The goal is to find, among 12 crystals that contain nitrogen, one with an effective electron mass of 0.534 mₑ to within 0.010 mₑ. We compute the effective electron mass candidate by candidate, using r2SCAN in GPAW 26.7.0.

Earlier calculations have the band gap for all the candidates, listed below.

| candidate | structure | band gap (eV) |
|---|---|---|
| HfSi3Ge2N8 | C2 | 2.6 |
| Sc2AlInN4 | P4mm | 0.6 |
| Al2GaBN4 | Pmm2 | 3.4 |
| YScIn2N4 | Cm | 1.6 |
| Y2ScAlInN5 | Imm2 | 1.3 |
| Y3Sc2Al3N8 | Cm | 1.7 |
| CuAgC4N6 | Amm2 | 2.6 |
| ScIn3N4 | Pc | 1.2 |
| AlGa2P2N | I-4m2 | 1.1 |
| Al3B5N8 | Cm | 3.9 |
| Si5SnN8 | Pm | 3.6 |
| Sc2AlIn2N5 | C2/m | 2.0 |

Earlier results for crystals that contain nitrogen show that those with a larger band gap mostly have a larger effective electron mass, so we use that to choose.

The search opens with YScIn2N4, with an effective electron mass of 0.179 mₑ. The result lies below the target. The next candidate therefore has a larger band gap, namely Si5SnN8 at 3.6 eV, and gives 0.536 mₑ. This is the crystal that meets 0.534 mₑ, and we stop.